### Finding the biaxial strain in the (100) plane that gives TiVSi4 (F222) a chosen mean nearest-neighbour distance

At which biaxial strain in the (100) plane does the mean nearest-neighbour distance of TiVSi4 (F222) reach 2.500 Å, within 0.003 Å? Calculations with PBEsol in ABINIT answer this. Runs are possible only at -2, -1, 0, +1 and +2 %.

At 0 %, the first calculation gives 2.484 Å.

So far the value is too low. It is known that stretching a crystal usually moves its atoms apart. This points to +2 % as the next setting. The result is 2.517 Å.

Joined by a straight line, the last two runs reach the target at about +1.0 %. So the next run is at +1 %, the nearest setting available. It gives 2.500 Å.

This is within the tolerance. The search ends.